Using rev-vdW-DF2 in VASP 6.6.1, we searched among 16 crystals of three elements for one whose minimum direct gap is 3.134 eV, allowing a deviation of 0.200 eV, and calculated the candidates one by one. All calculations start from structures that had previously been relaxed with PBEsol.

We started from the known mean atomic mass of all candidates, given in the table below.

\begin{tabular}{lrr}
\hline
candidate & structure & mean atomic mass (u) \\
\hline
ZnSiO3 & R-3 & 28.29 \\
Ga3AlAs4 & I-42m & 66.98 \\
Hf3Ge3N8 & P-6 & 61.82 \\
Si3GeO8 & Immm & 23.74 \\
SnSiO3 & R-3 & 38.96 \\
Cs6Cl4O & R-3c & 86.84 \\
BaMgF4 & R-3m & 39.60 \\
MgPt3O6 & Cmmm & 70.55 \\
AlIn5N6 & Cm & 57.09 \\
Si2SnO6 & C222 & 30.10 \\
Al4AsP3 & Cm & 34.47 \\
CdCO3 & R-3c & 34.48 \\
KBiO2 & R-3m & 70.02 \\
NbCuO3 & R-3c & 40.89 \\
Pb2SeS & R-3m & 131.36 \\
Sc2GaN3 & P-3m1 & 33.61 \\
\hline
\end{tabular}

The selection was guided by the trend seen earlier for crystals of three elements, in which a higher mean atomic mass mostly comes with a smaller minimum direct gap. The first candidate was Si3GeO8, whose minimum direct gap came out as 3.902 eV. That was higher than wanted, so the search continued with CdCO3, which has a higher mean atomic mass at 34.48 u. Its result was 3.769 eV. From a linear estimate based on the last two results we expected the target near a mean atomic mass of 85.76 u, so we took Cs6Cl4O, the closest remaining candidate at 86.84 u, and obtained 2.080 eV. The last two results, joined by a straight line, suggest a mean atomic mass of about 54.17 u. The nearest remaining candidate is AlIn5N6 (57.09 u), for which we found 0.199 eV. Against our expectation, AlIn5N6 took us further from the target, which shows that the mean atomic mass is not the only factor involved. The search went on nonetheless. As that fell short of the target, SnSiO3 followed, a crystal with a lower mean atomic mass (38.96 u), and it gave 3.024 eV. That matches the target of 3.134 eV, and the search was complete.